### The biaxial strain in the (0001) plane at which GaN (wurtzite) reaches a target volume per atom

The aim is to find the biaxial strain in the (0001) plane at which the volume per atom of GaN (wurtzite) reaches 11.72 Å³, to within 0.03 Å³. The volume per atom is calculated with LDA in SIESTA 5.4.2. Calculations are available only at the following settings: 0, +1, +2 and +3 %.

The first setting tried is 0 %, and the value there is 11.19 Å³. The next run uses +1 % and gives 11.36 Å³. This choice follows from the value so far being too low, since stretching a crystal usually gives it more volume. On a straight line through the two latest runs, the target falls at about +3.1 %. At +3 %, the nearest setting, the value is 11.70 Å³. The result agrees with the target of 11.72 Å³ within the tolerance, so the search stops here.